At what pressure does the lattice parameter a of YTaO4 (P-4m2) come to 3.5455 Å, give or take 0.0020 Å? This search answers the question with PBE calculations run in the unnamed code. Runs are available at 0, 3, 6 and 9 GPa and at no other settings.

The search opens with a run at 0 GPa, which gives 3.5890 Å. The value obtained so far is too high. Since pressure usually shortens the lattice parameters, the next run uses 3 GPa, which gives 3.5741 Å. From the last two results, a linear estimate places the target at roughly 8.8 GPa. The run at 9 GPa, the nearest available setting, yields 3.5467 Å. The target is reached at 9 GPa, where the result is 3.5467 Å. In total the search needed three runs.